Problem: which of 14 films that contain zirconium has a density of states near the Fermi level of 1.220 states/eV per atom, to within 0.040 states/eV per atom? We calculate the density of states near the Fermi level with PBEsol in the unnamed code, one candidate at a time. The table below lists the mean nearest-neighbour distance for each candidate, taken from earlier calculations.

| candidate | crystal structure | film | mean nearest-neighbour distance (Å) |
|---|---|---|---|
| Zr2N(100) | rutile | 10.7 Å | 2.2222 |
| ZrHfCu(100) | I4mm | 6.3 Å | 2.7336 |
| Zr2WSi2(100) | P4/mbm | 6.7 Å | 2.5773 |
| Zr3C2N(10-10) | P6_322 | 14.6 Å | 2.2403 |
| ZrHfSn(10-10) | P-62m | 6.7 Å | 2.8931 |
| Zr4AgAu(110) | P4/mmm | 6.9 Å | 2.8897 |
| ZrPd7As2(100) | I4/mmm | 8.1 Å | 2.5291 |
| ZrHfCo4Si4(010) | C2/m | 3.7 Å | 2.3009 |
| ZrTa4C5(100) | C2/m | 9.1 Å | 2.1058 |
| ZrVC2(10-10) | R-3m | 5.4 Å | 1.9863 |
| Zr2AsN(110) | P4/mmm | 10.1 Å | 2.2925 |
| Zr3HfN4(100) | Imm2 | 6.3 Å | 2.1328 |
| Zr6GeBi2(10-10) | P-62m | 13.2 Å | 2.8209 |
| ZrS(10-10) | NiAs type | 8.7 Å | 2.5421 |

Among films that contain zirconium, a larger mean nearest-neighbour distance has so far mostly gone with a higher density of states near the Fermi level. This guides the choice of the next candidate. For ZrTa4C5(100), the first crystal we calculate, the density of states near the Fermi level is 0.424 states/eV per atom. With the value too low, the next choice is ZrHfCu(100), which has a larger mean nearest-neighbour distance of 2.7336 Å and gives 1.243 states/eV per atom. That makes it the crystal we set out to find.